At what pressure does the density of Na3Sb (Pmm2) reach 3.102 g/cm³, to within 0.020 g/cm³? We answer this with calculations using PBEsol in VASP 6.6.1. Runs are available only at 0, 1, 2 and 4 GPa, and no intermediate settings may be used.

A first calculation at 0 GPa yields 2.859 g/cm³. So far the value is too low. Since pressure raises the density, the next setting should lie on the side that corrects this, and we therefore try 2 GPa, which gives 3.113 g/cm³.

This falls within the tolerance, and with it the search ends after two runs in all. To hit 3.102 g/cm³ exactly, interpolation between the runs suggests a setting of about 1.91 GPa.